The question addressed here is at which pressure the volume per atom of CsLiAu2Cl6 (I-4m2) comes to 24.797 Å³, allowing a deviation of 0.200 Å³. Calculations with PBEsol, run in Quantum ESPRESSO 7.5, are used to answer it. Runs can be carried out at 0, 1.5, 3 and 4.5 GPa and at no other settings.

A first calculation at 0 GPa returns 27.665 Å³.

The value so far was too high, and since pressure lowers the volume per atom, the search moved to 3 GPa, which gave 24.828 Å³. With this the search was complete, since the result is within the tolerance.